For AlCoO3 (R-3), we look for the pressure that gives a volume per atom of 8.40 Å³ within 0.01 Å³. The volume per atom is calculated with PET-MAD-S 1.6, using UPET 0.3.1. Runs can be done at 0, 3, 6 and 9 GPa, and at no other setting.

Starting at 6 GPa, the calculation gives 8.30 Å³.

At this point the result is too low. It is known that pressure lowers the volume per atom. Applying this, the next setting is 0 GPa, and the run gives 8.51 Å³.

The linear estimate from the last two runs is about 3.1 GPa. At 3 GPa, the nearest available setting, the result is 8.40 Å³.

The value is close enough to the target of 8.40 Å³, so no further run is needed.

The following table summarizes every run above, listed in the sequence in which it was done.

| pressure (GPa) | volume per atom (Å³) |
|---|---|
| 6 | 8.30 |
| 0 | 8.51 |
| 3 | 8.40 |